Sought is a crystal among 10 crystals of two elements whose maximum instantaneous d-shell moment lies within 0.07 μB of 1.25 μB. Calculations use PBEsol+DMFT in w2dynamics 1.1.5 on the bands of Quantum ESPRESSO 7.5, one candidate after another. All structures come from an earlier relaxation with r2SCAN+rVV10, a different method. The calculations assume a paramagnet at 600 K.

Earlier calculations give the following values of maximum lasting d-shell moment for the candidates.

| candidate | structure | max. lasting moment of a d shell (μB) |
|---|---|---|
| CoCl2 | CdI2 type | 2.88 |
| NiO2 | rutile | 0.05 |
| CoCl2 | fluorite | 2.91 |
| MoS2 | R3m | 0.06 |
| NiSe2 | Pbca | 0.23 |
| MoTe2 | CdI2 type | 0.14 |
| VTe2 | Pa-3 | 3.08 |
| VS2 | P6_3/mmc | 0.48 |
| VTe2 | P6_3mc | 1.05 |
| NiO2 | fluorite | 0.59 |

To choose the next candidate, use the trend seen earlier for crystals of two elements: those with a larger maximum lasting d-shell moment mostly have a larger maximum instantaneous d-shell moment. The first candidate is VS2, with a maximum instantaneous d-shell moment of 1.80 μB. To bring the value down, NiO2 (rutile) is taken next, since its maximum lasting d-shell moment is smaller (0.05 μB). The result is 1.20 μB. Since this result meets the target within the tolerance, this crystal is the answer.